Search among films with (010) faces for a given ionisation energy

The aim is to find which of 10 films with (010) faces has an ionisation energy of 7.634 eV, within 0.100 eV. The ionisation energy is calculated with PBE in CP2K 2026.2, one candidate at a time. From earlier calculations, the candidates have the following band gaps.

```
candidate       crystal structure             film  band gap (eV)
SnS(010)                     Pnma            6.0 Å           0.99
YNbO4(010)                   P2/c           10.8 Å           3.15
Pb5TeS4(010)                 C2/m            6.5 Å           0.15
Si2Ge2SnC(010)                 Cm            3.7 Å           0.74
MgSiAs2(010)               Pna2_1           12.6 Å           1.42
Si5Ge(010)                   Imm2  5.8 Å, H-capped           1.55
SiGeO4(010)                  Cmmm           15.5 Å           2.00
MgZn2O3(010)                 Imm2           19.6 Å           1.44
ZnGeN2(010)                Pna2_1           13.0 Å           1.56
AlGaInAs3(010)               Imm2            8.3 Å           1.08
```

The choice is guided by earlier results for films with (010) faces: where the band gap is larger, the ionisation energy is mostly higher as well.

1. We start with Pb5TeS4(010), which gives 4.411 eV.
2. To raise the result, SiGeO4(010) is chosen for its larger band gap of 2.00 eV. It gives 7.667 eV.

This is within tolerance of the target, 7.634 eV, so this crystal is the one sought. The search took two runs.